# Finding the pressure that gives BaSnSO2 (P4/mmm) a desired lattice parameter a

At which pressure does the lattice parameter a of BaSnSO2 (P4/mmm) come to 4.220 Å, within 0.005 Å? We settle this by calculations with PBE in Quantum ESPRESSO. Calculations are available only at the following settings: 0, 2.5, 5 and 10 GPa.

At 0 GPa, the first run gives 4.281 Å. The value so far is too high. Since pressure usually shortens the lattice parameters, the next setting to try is 5 GPa, which gives 4.221 Å. Since this agrees with 4.220 Å within the tolerance, the search is complete after two runs.